So for AlH3 (Pnnm), we're looking for the strain along [100] under uniaxial stress where the band gap comes out at 5.19 eV, within 0.01 eV. The runs are mBJ, done in VASP. The structures weren't relaxed with the same method. That was done beforehand with PBEsol. Runs are possible at -1, 0, +1 and +2 %. That's the full list.

Let's begin at 0 %. We get 5.16 eV.
That's too low. One run doesn't tell us which way to go. So we try +2 % next. It gives 5.09 eV.
A linear estimate from the last two runs says about -0.9 %. Closest available is -1 %. It gives 5.19 eV.
Target met. At -1 % the result is 5.19 eV, after three runs in total.